### Screening crystals of space group Cmmm by volume per atom

We searched 13 crystals of space group Cmmm for a volume per atom of 19.05 Å³ (tolerance 0.30 Å³), calculating one candidate after another with PBEsol in GPAW.

The table lists the known mean atomic mass of every candidate.

```
candidate  mean atomic mass (u)
InCuF4                     42.4
Zr2W                      122.1
GaCuF4                     34.9
AlAsS4                     38.4
Pb4TeSe3                  149.2
Ti2AlCu                    46.6
SnC3O8                     23.6
NbNF                       42.0
LuYOs4Si4                 113.7
AgW3                      164.8
FeCo                       57.4
AlCuF4                     27.8
CrRhS2O2                   41.8
```

Going by earlier results for crystals of space group Cmmm, candidates with a higher mean atomic mass should mostly have a larger volume per atom, so the choice is made on that basis.

1. The first candidate is InCuF4, with a volume per atom of 13.71 Å³.
2. Below the target, hence a higher mean atomic mass: LuYOs4Si4, with 113.7 u, gives 16.24 Å³.
3. The result is below the target, so we moved to Pb4TeSe3, whose mean atomic mass is higher at 149.2 u. It gives 29.50 Å³.
4. Linearly, the target should lie at a mean atomic mass of about 121.2 u. The nearest remaining crystal is Zr2W (122.1 u), which gives 19.34 Å³.

This meets the target of 19.05 Å³, so it is the crystal in question.